Among 10 crystals that contain cadmium, we look for one whose band gap is 0.60 eV, to within 0.07 eV. Each candidate is calculated separately with PBE+D3, using Quantum ESPRESSO. The following table shows the mean atomic mass for all candidates, taken as known.

| candidate | structure | mean atomic mass (u) |
|---|---|---|
| Cd2TeSe | R3m | 108 |
| Zn3CdS4 | P-43m | 55 |
| CdSnO2 | P4mm | 66 |
| CdCO3 | R-3c | 34 |
| CaCd2As2 | P-3m1 | 83 |
| Cd4SeS3 | P-43m | 78 |
| In2CdO4 | spinel | 58 |
| ZnCd2Se3 | P3m1 | 88 |
| CdCuSb | half-Heusler | 99 |
| CdSe | rock salt | 96 |

To choose among the candidates, we use a trend seen in earlier results for crystals that contain cadmium: those with a higher mean atomic mass mostly show a smaller band gap.

We begin with In2CdO4, which gives 0.99 eV. The result is above the target. We therefore choose a candidate with a higher mean atomic mass, namely Cd4SeS3 at 78 u, and obtain 0.91 eV. That lies above the target, so we look for a higher mean atomic mass. The choice is ZnCd2Se3, whose mean atomic mass is 88 u, and the result is 0.60 eV. The result lies within the tolerance, which makes this the crystal sought. No further candidates need to be checked.